Selection of crystals that contain scandium by elastic constant C44

Among 14 crystals that contain scandium, one with an elastic constant C44 of 26.0 GPa, within 5.0 GPa, was sought. Candidates were calculated one after another with PET-MAD-S 1.6, using UPET. The following table lists the formation energy of every candidate, as obtained in earlier calculations.

| candidate | formation energy (eV/atom) |
|---|---|
| CaScGaN2 (R3m) | -1.171 |
| Sc3GaN4 (R-3m) | -1.713 |
| ScZn3B (Pm-3m) | 0.142 |
| Sc2GeTe (R-3m) | -1.197 |
| ScBSe3 (I-4m2) | -0.806 |
| ScAl2InN4 (R-3m) | -1.188 |
| Sc3Ru2 (P6_3/m) | -0.298 |
| YSc4N5 (I4/m) | -2.136 |
| Sc3AlGa2N6 (P3m1) | -1.391 |
| YSc2Al2N5 (R-3m) | -1.749 |
| Sc2InN3 (P4/mmm) | -1.443 |
| YScN2 (P4/mmm) | -2.018 |
| Sc2InN3 (I4/mmm) | -1.444 |
| LiY6Sc (P-6m2) | 0.096 |

In earlier results for crystals that contain scandium, those with a higher formation energy tended to have a lower elastic constant C44. Candidates were chosen with this in mind.

1. The calculation for CaScGaN2, the starting candidate, gave 66.4 GPa.
2. The value lay above the target, so ScBSe3, with a higher formation energy (-0.806 eV/atom), followed. It gave 27.1 GPa.

The crystal therefore met the requirement, and the search stopped here.